# Finding the pressure that gives Mn2CoNi (Pmmm) a chosen lattice parameter a

For Mn2CoNi (Pmmm), what pressure gives a lattice parameter a of 2.4090 Å within 0.0020 Å? Calculations with PBEsol, done in SIESTA, will tell us. Runs were not possible at arbitrary settings. We could use 0, 4, 8 and 12 GPa and no others.

We begin at 0 GPa and obtain 2.4552 Å.

The result so far is too high. Since pressure usually shortens the lattice parameters, the next setting should lie on the side that corrects this, so we ran 8 GPa, which gave 2.4205 Å.

Drawing a straight line through the last two results, we expect the target near 10.7 GPa. We take the closest setting we can, 12 GPa, and get 2.4090 Å.

That is close enough to the target of 2.4090 Å, and no further runs were needed. In total the search took three runs.

Here are the same runs again as a table, in the order in which they were made.

| pressure (GPa) | a (Å) |
|---|---|
| 0 | 2.4552 |
| 8 | 2.4205 |
| 12 | 2.4090 |